# Steering the maximum zone-centre phonon frequency without LO shift of AlGa5N6 (P3m1) with the biaxial strain in the (10-10) plane

The goal is to find the biaxial strain in the (10-10) plane at which the maximum zone-centre phonon frequency without LO shift of AlGa5N6 (P3m1) comes to 791 cm⁻¹, give or take 2 cm⁻¹. The tool for this is PBE, run in the unnamed plane-wave code. The calculations could be run only at -3.6, -2.4, -1.2 and 0 %.

We start at 0 %. The result is 756 cm⁻¹.

The first run sat at one end of the range of settings, and its result came out too low. That leaves settings on one side only. The next run, at −2.4 %, gives 790 cm⁻¹.

It lies within the tolerance of the target. No further run is needed.